## The band gap of Ge3N4 (P6_3/m) as a function of strain along [1-100] under uniaxial stress

The target is a band gap of 2.172 eV for Ge3N4 (P6_3/m), within 0.004 eV. We calculate with PBEsol in VASP to locate the strain along [1-100] under uniaxial stress that gives it. Runs are available at -2.25, -1.5, -0.75 and 0 % and at no other setting.

The first run, at 0 %, gives 2.133 eV. The opening run at the edge of the range returns a value below the target. That leaves settings on one side only, and -0.75 % comes next, with a result of 2.170 eV. That meets the target of 2.172 eV: -0.75 % gives 2.170 eV, and the search ends after two runs.